The thickness of a film with (11-20) faces at which the work function of BaSi2 (P-3m1) attains 3.20 eV, within 0.01 eV, was located by means of RPBE+D3 calculations in VASP. The crystal structures used in these calculations had previously been relaxed with PBEsol. Runs are available at 4, 6.1, 8.1 and 10.1 Å and at no other settings.

The first calculation, at 8.1 Å, gave 3.01 eV.

With the value too low and only one run available, the direction was uncertain, so a second calculation was carried out at 4 Å. It gave 3.20 eV.

With this value inside the tolerance, the search was concluded.